Which of 13 crystals that contain tantalum has a formation energy of -3.231 eV/atom, within 0.100 eV/atom? To answer this, candidates are calculated one after another using PBEsol in Quantum ESPRESSO.

The search is guided by the mean atomic mass, which is already known for all candidates:

<table>
<tr><th>candidate</th><th>structure</th><th>mean atomic mass (u)</th></tr>
<tr><td>Ta2C</td><td>CdI2 type</td><td>124.6</td></tr>
<tr><td>Y2TaNbO8</td><td>P1</td><td>48.3</td></tr>
<tr><td>TaWMoC3</td><td>R3</td><td>82.8</td></tr>
<tr><td>TaNb3Bi2As2</td><td>Pmm2</td><td>128.4</td></tr>
<tr><td>TaNbW2</td><td>Cmm2</td><td>160.4</td></tr>
<tr><td>ScTaO4</td><td>Pnc2</td><td>48.3</td></tr>
<tr><td>Ta3WMo2N6</td><td>P3</td><td>83.6</td></tr>
<tr><td>Ta2Nb2RuMoN6</td><td>P-6</td><td>69.1</td></tr>
<tr><td>TaW2Mo</td><td>C2/c</td><td>161.1</td></tr>
<tr><td>TaVWC2</td><td>R3m</td><td>88.0</td></tr>
<tr><td>TiTaW2</td><td>Pmmm</td><td>149.1</td></tr>
<tr><td>TaNbAsP</td><td>Pmm2</td><td>94.9</td></tr>
<tr><td>Sr2TaRuO6</td><td>P4/mmm</td><td>55.3</td></tr>
</table>

Among crystals that contain tantalum, a higher mean atomic mass has mostly gone with a higher formation energy in earlier results. This trend is used to choose which candidate to try.

1. The search starts with TaW2Mo, which gives -0.079 eV/atom.
2. The result lies above the target. The next choice, Sr2TaRuO6, has a lower mean atomic mass of 55.3 u and gives -2.542 eV/atom.
3. Since the result is above the target, Y2TaNbO8 is chosen next for its lower mean atomic mass of 48.3 u. Its result is -3.238 eV/atom.

This meets the target of -3.231 eV/atom to within tolerance, and the search among the crystals ends.